## Which of the films with (010) faces has the electron affinity we are after?

The search is for one of 14 films with (010) faces with an electron affinity of 1.18 eV, give or take 0.10 eV. Each candidate is calculated in turn with PBEsol in GPAW 26.7.0. Previous calculations provide a starting point: the band gap of each candidate, shown here.

| candidate | crystal structure | film | band gap (eV) |
|---|---|---|---|
| Li4BrCl3(010) | C2/m | 9.1 Å | 4.716 |
| SiGe2Sn(010) | Fmm2 | 4.9 Å, H-capped | 1.297 |
| Al5InP6(010) | Cm | 11.7 Å | 1.145 |
| YS2(010) | C2/m | 6.4 Å | 1.553 |
| YSc2In2N5(010) | Immm | 7.0 Å | 0.781 |
| LiC(010) | Immm | 12.0 Å | 2.611 |
| Ga3InSbAs3(010) | Cm | 10.4 Å | 0.631 |
| Y2HfSiO7(010) | Cm | 9.2 Å | 3.953 |
| RbHfAgTe3(010) | P2_1/m | 8.3 Å | 1.143 |
| YTlBr4(010) | Cmmm | 5.2 Å | 3.229 |
| CaF2(010) | – | 7 Å, F at the surface | 6.645 |
| TaNbO5(010) | Cm | 7.7 Å | 2.399 |
| In3As2P(010) | Imm2 | 6.4 Å | 0.455 |
| SiGe3(010) | Imm2 | 19.6 Å, H-capped | 0.156 |

Previous results give us a rule of thumb for films with (010) faces. When their band gap is larger, their electron affinity is mostly smaller, and this guides the choice.

Our first calculation, for YTlBr4(010), gives 3.22 eV. The result is above the target, so we turn to a crystal with a larger band gap, namely CaF2(010) (6.645 eV), which gives 1.21 eV. This crystal fits the target of 1.18 eV, and the search ends here.